# Finding the pressure at which TaNb3N4 (R-3m) reaches a target density

Calculations with PBE in VASP were used to determine the pressure at which TaNb3N4 (R-3m) attains a density of 9.98 g/cm³, within 0.01 g/cm³. Only the settings 0, 2, 4 and 8 GPa are accessible in the present set of runs.

The first run, at 0 GPa, gives 9.92 g/cm³.

At this stage the result was too low. It is known that pressure raises the density, so 4 GPa was chosen next, giving 10.04 g/cm³.

Linear estimation from the last two results places the target near 2.0 GPa, so we ran 2 GPa, which yields 9.98 g/cm³.

This lies within the tolerance, and the search for 9.98 g/cm³ ended after three runs.